Calculations with PBE in CP2K 2026.2 are used to answer one question: at which biaxial strain in the (0001) plane does WC (WC type) reach a volume per atom of 10.35 Å³, within 0.02 Å³? Runs can only be made at -1, -0.5, 0, +0.5 and +1 %.

The search begins at 0 %, and this run gives 10.44 Å³. Here the result is too high. Since stretching a crystal usually gives it more volume, we can tell where to look rather than guess. The next run uses −0.5 %, and it yields 10.36 Å³. We are now within the tolerance, and the search is complete.